Which of 9 crystals of space group R3m has a transverse speed of sound of 4.37 km/s, to within 0.09 km/s? The transverse speed of sound is calculated for one candidate after another with PET-MAD-S 1.6 in UPET. Listed here is mean nearest-neighbour distance for the candidates, as found in earlier calculations.

\begin{tabular}{lr}
\hline
candidate & mean nearest-neighbour distance (Å) \\
\hline
GaIn4As2N3 & 2.229 \\
Zn4CdTeSe4 & 2.496 \\
NaYTeSe & 2.984 \\
Hf4Te3SeS4 & 2.640 \\
Mg4HgTe5 & 2.801 \\
Cd5TeS4 & 2.566 \\
TiNbAlC & 2.316 \\
NaScNCl & 2.392 \\
Zn4CdSeS4 & 2.364 \\
\hline
\end{tabular}

Guiding the choice is a rule from earlier results for crystals of space group R3m: as mean nearest-neighbour distance rises, transverse speed of sound mostly falls.

For the first candidate, NaYTeSe, the transverse speed of sound comes out at 2.21 km/s. Since the result is too low, Zn4CdTeSe4 is chosen next for its smaller mean nearest-neighbour distance of 2.496 Å, and it gives 2.11 km/s. That is further from the target than before, so the mean nearest-neighbour distance of Zn4CdTeSe4 did not predict it well. The search continues. Since the result is too low, TiNbAlC is chosen next for its smaller mean nearest-neighbour distance of 2.316 Å, and it gives 4.39 km/s. That matches 4.37 km/s closely enough, so the search stops after three runs.